# Selecting among crystals that contain gallium by shear modulus

The search covers 12 crystals that contain gallium and stops at one whose shear modulus is 14.2 GPa, within 2.0 GPa. Calculations use MACE-MPA-0 in MACE, one candidate per run.

Values of the mean nearest-neighbour distance, known from earlier calculations, are available for every candidate:

```
candidate            mean nearest-neighbour distance (Å)
AlGaIn2SbAs3 (R3m)                                 2.560
Lu3GaO6 (R3)                                       2.092
LiGa3 (Cu3Au type)                                 2.885
AlGaFe4B4 (Cmmm)                                   1.988
Ga5InAs4P2 (R3)                                    2.444
LaGa2 (P6/mmm)                                     2.787
Ga3In5Pt4 (P-43m)                                  2.720
Sc2AlGa3PN5 (P3)                                   2.007
Ca3GaN3 (P4/mmm)                                   2.110
TaGaO4 (Pmc2_1)                                    1.972
ZnAl2Ga2CdO8 (C2/m)                                1.900
GdAl2GaO6 (Cm)                                     1.877
```

The choice of candidate follows a trend from earlier results for crystals that contain gallium: where the mean nearest-neighbour distance is larger, the shear modulus is mostly lower. Calculation of LaGa2 comes first and gives 49.0 GPa. The result is too high, so the next candidate has a larger mean nearest-neighbour distance: LiGa3, with 2.885 Å. It gives 14.9 GPa. The result is close enough to the target, and the search stops at this crystal.